Locating a target density among crystals of space group P2/m

Among 13 crystals of space group P2/m, the search is for one with a density of 1.34 g/cm³ within 0.30 g/cm³, using PBEsol calculations in SIESTA 5.4.2, one candidate at a time. Known in advance, the mean atomic mass of the candidates is shown below.

```
candidate    mean atomic mass (u)
Ca4Li7Al                    19.66
Si3SnO8                     27.58
Cr2CuS4                     42.25
Sr3Mg3N4                    39.18
ScGaSeS2                    51.55
FeCo2Pt                     92.20
NaSbTeSe                    87.83
In6Co2CuAu3                121.77
NbV3O8                      31.14
TiWCN                       64.43
NaCrWS4                     55.30
Hf3NbO8                     63.03
CuAu3Si4                    95.85
```

Among crystals of space group P2/m, a higher mean atomic mass has mostly gone with a higher density in earlier results. The choice of candidates follows this trend. The search opens with Sr3Mg3N4, which gives 3.57 g/cm³. The value lies above the target, so the search turns to a lower mean atomic mass and takes Ca4Li7Al, at 19.66 u. This gives 1.29 g/cm³. Here the search stops, since this crystal meets the target within the tolerance.